### On the biaxial strain in the (001) plane required for a given mean nearest-neighbour distance of Ba2ZnSb2 (Ibam)

The question is at which biaxial strain in the (001) plane the mean nearest-neighbour distance of Ba2ZnSb2 (Ibam) reaches 2.972 Å, within 0.001 Å. I approached it with PBEsol calculations in VASP. Runs are possible at -1, -0.5, 0, +0.5 and +1 % and at no other settings.

At 0 %, the calculation gives 2.983 Å. Because stretching a crystal usually moves its atoms apart, and the current value is too high, the appropriate next step is -0.5 %. The run there gives 2.977 Å. Drawing a straight line through the two most recent points puts the target near -0.92 %, so the next run is at -1 %, the closest setting available, and it yields 2.972 Å. That is close enough to the target of 2.972 Å, and the search concludes after three runs.